Finding the wanted minimum direct gap among crystals that contain molybdenum

I search 10 crystals that contain molybdenum for a minimum direct gap of 1.67 eV, within 0.02 eV. Each candidate gets its own optB86b-vdW calculation in VASP. The mean atomic mass is known for all candidates, as listed below.

| candidate | mean atomic mass (u) |
|---|---|
| MoTe2 (P6_3/mmc) | 117.05 |
| Mo2Se3S (P3m1) | 76.81 |
| MoN2 (P6_3/mmc) | 41.32 |
| Mo2TeSe3 (P-3m1) | 92.74 |
| MoSe2 (R3m) | 84.63 |
| MoSe2 (P6_3/mmc) | 84.63 |
| WMoSe4 (P-3m1) | 99.28 |
| W3MoS8 (Imm2) | 75.33 |
| WMoS4 (P-3m1) | 68.01 |
| MoS2 (P6_3/mmc) | 53.36 |

I let earlier results for crystals that contain molybdenum guide the choice. In those, the minimum direct gap is mostly smaller where the mean atomic mass is higher.

The first candidate is MoSe2 (P6_3/mmc), with a minimum direct gap of 1.42 eV. The result falls short, so a crystal with a lower mean atomic mass comes next. For WMoS4 (68.01 u) I get 1.50 eV. That is too low, so I take a crystal with a lower mean atomic mass next: MoS2, whose mean atomic mass is 53.36 u. It gives 1.68 eV. This lies within the tolerance, so the search ends with this crystal after three runs.